This search finds the pressure that brings the density of AlSbO4 (P3_121) to 3.58 g/cm³, with a tolerance of 0.04 g/cm³. All runs were done with PBE in VASP 6.6.1. For this question, the choice is limited to 0, 1.5, 3 and 6 GPa, since those are the only settings at which runs are possible.

We start at 1.5 GPa. This gives 3.83 g/cm³.

The current value is too high, and pressure raises the density. This points to 0 GPa as the next setting. The run gives 3.59 g/cm³. This is acceptably close to the target of 3.58 g/cm³, so the search is complete.